For MnTe (NiAs type), we search for the biaxial strain in the (0001) plane that brings the net spin moment per atom to 0.91 μB, accepting any result within 0.01 μB. All runs use LDA in GPAW. Runs are available at -1.2, 0, +1.2 and +2.4 % and at no other settings.

At -1.2 %, the starting point, the calculation yields 0.75 μB. With the starting setting at the edge of what is available and its result below the target, the search can only proceed in one direction. It moves to +1.2 %, where the calculation returns 0.87 μB. Drawing a straight line through the last two points puts the target near +2.0 %. We run the closest available setting, +2.4 %, and obtain 0.93 μB. Since +1.2 % and +2.4 % are neighbours among the available settings and the target of 0.91 μB lies between their results, there is nothing further to try. Neither result is within the tolerance. The nearer one belongs to +2.4 %, at 0.93 μB. Interpolating linearly between them, the target would be met at roughly +2.0 %.

The table below lists every run described above, in the order in which it was made.

| strain (%) | net moment per atom (μB) |
|---|---|
| -1.2 | 0.75 |
| 1.2 | 0.87 |
| 2.4 | 0.93 |